Using revPBE+D3(BJ) in Quantum ESPRESSO 7.5, we calculate the minimum direct gap of 11 crystals that contain magnesium one after the other until one of them comes within 0.1 eV of 2.2 eV. The crystal structures had been relaxed with PBE before these calculations.

We start from the known mean atomic mass of each candidate, listed here.

| candidate | mean atomic mass (u) |
|---|---|
| MgSiN2 (Pna2_1) | 20 |
| KMgSb (P4/nmm) | 62 |
| Mg6Te5Se (P3m1) | 72 |
| MgSb2O6 (P4_2/mnm) | 40 |
| Mg2SeS (P3m1) | 40 |
| K2MgSnO4 (F-43m) | 36 |
| Mg2Zn2HgTe5 (R3m) | 102 |
| MgZnO2 (Cmmm) | 30 |
| MgZnTe2 (Cmmm) | 86 |
| MgSiO3 (R-3) | 20 |
| MgGeO3 (R-3) | 29 |

In crystals that contain magnesium, as earlier results show, the minimum direct gap mostly decreases as the mean atomic mass becomes higher. This served as our guide in the search. Our first candidate, Mg2Zn2HgTe5, gives a minimum direct gap of 0.6 eV. The last result falls short, so we go to MgZnTe2, where the mean atomic mass is lower (86 u). The calculation gives 1.7 eV. The next candidate is chosen with a straight line through the last two results, which meets the target at a mean atomic mass of about 79 u. This is closest to Mg6Te5Se (72 u), which gives 2.2 eV. This is within the tolerance of the target value, so this crystal is the one we wanted and no further candidates need to be checked.